### CsF (rock salt): finding the biaxial strain in the (001) plane that gives a chosen volume per atom

The aim here is to find the biaxial strain in the (001) plane that gives CsF (rock salt) a volume per atom of 26.650 Å³, within 0.060 Å³. I ran the calculations with PBEsol in Quantum ESPRESSO 7.5. Runs can be done at 0, +1, +2 and +3 % and at no other setting.

I began with a run at 0 % and got 26.255 Å³. The current value is too low. Stretching a crystal usually gives it more volume, so I chose +2 % as the next setting. It gave 27.016 Å³.

Following a straight line through the last two runs leads to about +1.0 %. The nearest available setting, +1 %, gave 26.630 Å³. Since this lies within the tolerance, no further runs were needed. The search took three runs in total.